Exercise: which of 14 crystals that contain sulfur has a volume per atom of 23.532 Å³, within 0.600 Å³? The volume per atom is calculated with r2SCAN in the unnamed plane-wave code, one candidate at a time.

Each candidate's mean atomic mass is available from the start:

```
candidate         mean atomic mass (u)
SnSO (P2_13)                      55.6
Be2CdHgS4 (P3m1)                  57.4
Cd5TeSeS3 (R3m)                   86.5
Cu3TeS3Cl (R3m)                   56.2
Cd3SiS (P3m1)                     79.5
YScAg2S4 (Cmm2)                   59.7
ScInTeS2 (Imm2)                   70.3
CdAg2SnTe3S (Cm)                 107.7
ScPS2 (C2/c)                      35.0
ZrS2 (P4_2/nmc)                   51.8
YCuSO (P4/nmm)                    50.1
ZnCdSiS4 (Imma)                   47.7
Zr2CdPbS6 (Pmm2)                  69.4
Zn4S3O (P6_3mc)                   46.7
```

For crystals that contain sulfur, earlier results show that those with a higher mean atomic mass mostly have a larger volume per atom, so the choice follows mean atomic mass. The search begins with Zn4S3O, giving 17.356 Å³. Since the value is too low, ScInTeS2 follows, its mean atomic mass being higher at 70.3 u. It yields 32.513 Å³. Linear estimate from the last two results: a mean atomic mass of about 56.3 u. The closest remaining candidate is Cu3TeS3Cl, at 56.2 u. It gives 20.018 Å³. A straight line through the last two results puts the target at a mean atomic mass of about 60.2 u. Of the crystals left, YScAg2S4 comes nearest (59.7 u), and it gives 20.565 Å³. Too low, so the next pick has a higher mean atomic mass: Zr2CdPbS6, 69.4 u, giving 26.725 Å³. The results so far and the rule guiding the search place the mean atomic mass of the wanted crystal between 59.7 u and 69.4 u. No untried candidate lies in this range, so the search ends without a match. The closest result was that of YScAg2S4, at 20.565 Å³.